# Finding the biaxial strain in the (010) plane that gives Ca3SbP (Pmm2) a chosen minimum direct gap

The question here is at which biaxial strain in the (010) plane the minimum direct gap of Ca3SbP (Pmm2) reaches 0.87 eV, within 0.02 eV. We answer it with HSE06@PBE calculations in GPAW 26.7.0. Before any of this, the structures had already been relaxed with PBEsol. Keep in mind that runs are possible only at -2.25, -1.5, -0.75 and 0 %, and at no other setting.

A first run at 0 % gives 1.00 eV. Starting at the edge of the available settings gave a value above what we want. Nothing lies past that edge, so the search can only continue inward, with −1.5 %. That run gives 0.84 eV. Since the results at −1.5 % and 0 % fall on opposite sides of the target, we go to −0.75 %, between the two. That gives 0.92 eV. The settings −1.5 % and −0.75 % are next to each other, and the target of 0.87 eV falls between their results. Neither is close enough. The better of the two is −1.5 %, giving 0.84 eV. If we join the two results with a straight line, it reaches the target at about −1.22 %.